# Candidates from films that contain cadmium with a required electron affinity

We look for a crystal among 9 films that contain cadmium whose electron affinity is 3.620 eV, to within 0.040 eV. Each candidate is calculated in turn with LAK, using VASP 6.6.1. Structural relaxation had been done separately, with PBEsol, prior to the calculations reported here. Earlier calculations provide the band gap for every candidate, as summarised below.

```
candidate           crystal structure                     film  band gap (eV)
Sr3Cd2S5(001)                       –  15 Å, Cd at the surface           1.13
MgCd4Te2Se3(11-20)                R3m                    8.8 Å           2.10
CdHgTeSe(11-20)                     –   9 Å, Se at the surface           1.06
ZnCdSeS(11-20)                   P3m1                    8.1 Å           2.68
Cd5Te2S3(110)                       –  10 Å, Te at the surface           1.37
MgZn2CdTe4(010)                    Cm                    8.8 Å           2.45
Cd2Hg3Te4Se(100)                 Imm2                    4.6 Å           1.70
ZnCdTeSe(11-20)                  P3m1                    8.5 Å           2.15
CdS(110)                            –   10 Å, S at the surface           2.25
```

In earlier results for films that contain cadmium, crystals with a larger band gap were mostly found to have a smaller electron affinity. This is taken into account when selecting the next candidate.

Starting with MgZn2CdTe4(010), we obtain an electron affinity of 3.132 eV. That is below the target, so we choose MgCd4Te2Se3(11-20), whose band gap of 2.10 eV is smaller. It gives 3.744 eV. From a linear estimate through the last two results, the target lies near a band gap of 2.17 eV. The closest remaining candidate is ZnCdTeSe(11-20), at 2.15 eV, which gives 3.507 eV. The search was stopped after three runs. Its rule, together with the values obtained, points to a band gap somewhere between 2.10 eV and 2.15 eV, and no untried candidate lies there. The closest result was the one for ZnCdTeSe(11-20), which gave 3.507 eV.